A band gap of 4.339 eV, within 0.100 eV, is the target of this search among 10 crystals that contain magnesium. For each candidate, the band gap is obtained from a separate EV93 calculation in VASP. The crystal structures used here had been relaxed beforehand with r2SCAN. Known values of the mean atomic mass for the candidates are collected in the table below.

\begin{tabular}{lrr}
\hline
candidate & structure & mean atomic mass (u) \\
\hline
MgAl2Se4 & I-42m & 56.3 \\
MgSe & rock salt & 51.6 \\
MgO2 & Pa-3 & 18.8 \\
MgAl2O4 & R3m & 20.3 \\
MgHgTe2 & I-42d & 120.0 \\
MgGa2O4 & R3m & 32.5 \\
MgGeSnS3 & P3m1 & 52.0 \\
Mg2Al3GaO8 & Cm & 23.4 \\
MgCd4Te3Se2 & R3m & 101.5 \\
MgSiAs2 & I-42d & 50.6 \\
\hline
\end{tabular}

Among crystals that contain magnesium, earlier results show that the band gap is mostly smaller where the mean atomic mass is higher. The candidates are chosen with this in mind. The calculation of MgSe is carried out first and gives 2.115 eV. The last result falls short of the target. A candidate with a lower mean atomic mass is therefore calculated: MgO2 (18.8 u), which yields 4.308 eV. The target is thereby met within the tolerance, and this crystal is taken as the one looked for.